## Birefringence of TiGeO4 (F-43m) as a function of biaxial strain in the (001) plane

Here the birefringence of TiGeO4 (F-43m) should come out at 0.0486, within 0.0040. The unknown is the biaxial strain in the (001) plane. We search for it with PBE runs in VASP 6.6.1. Bear in mind that the runs are limited to -4.5, -3, -1.5 and 0 %.

To begin, we take 0 %. This yields 0.0000.

The first setting was the outermost one available. Its value was too low. So the remaining choices all lie on one side. We try −1.5 % next and obtain 0.0248.

Fit a straight line to the last two points. It meets the target at about −2.9 %. So the next run is at −3 %, the nearest setting, and gives 0.0495.

This meets the target of 0.0486. We stop here.